Finding the biaxial strain in the (111) plane that gives CoGe (P2_13) a wanted volume per atom

This entry determines, by r2SCAN calculations in VASP, the biaxial strain in the (111) plane at which CoGe (P2_13) attains a volume per atom of 12.163 Å³ within 0.020 Å³. Only the settings -0.75, 0, +0.75 and +1.5 % are open to calculation.

A first calculation at 0 % yields 11.998 Å³.

I next try +0.75 %, because the current value is too low and stretching a crystal usually gives it more volume. The run gives 12.117 Å³.

The last step went the right way but not far enough, so I go on to +1.5 %. It gives 12.238 Å³.

No available setting meets the target. The neighbouring settings +0.75 % and +1.5 % give results on either side of 12.163 Å³, and neither is close enough. I report +0.75 % as the closest, with 12.117 Å³, and estimate by linear interpolation that the target would be reached at about +1.04 %.